# Locating a wanted elastic constant C12 among crystals that contain silver

The task in this entry is to find, among 9 crystals that contain silver, one whose elastic constant C12 is 35.9 GPa within 1.0 GPa. Each candidate is calculated separately with PBEsol in VASP 6.6.1. For each candidate, the table gives its formation energy from earlier calculations.

| candidate | structure | formation energy (eV/atom) |
|---|---|---|
| Na3AgO2 | R-3m | -0.870 |
| MgAgPdSn | F-43m | -0.422 |
| TlAgGeF6 | F-43m | -2.011 |
| AgGaS2 | P3m1 | -0.411 |
| Cu3AgO2 | R-3m | -0.353 |
| LiAgF2 | R-3m | -1.950 |
| Cs2AgAsCl6 | Fm-3m | -1.271 |
| CsAg2PS4 | I-42m | -0.471 |
| BeAg2SnS4 | I-42m | -0.423 |

Among crystals that contain silver, a higher formation energy has mostly gone with a higher elastic constant C12 in earlier results. I let this guide which candidate to try. The first candidate is MgAgPdSn, and its elastic constant C12 comes out as 97.0 GPa. Since the result lies above the target, I choose a candidate with a lower formation energy. It is TlAgGeF6 (-2.011 eV/atom), and the result is 35.6 GPa. This crystal fits 35.9 GPa, and it ends the search after two runs.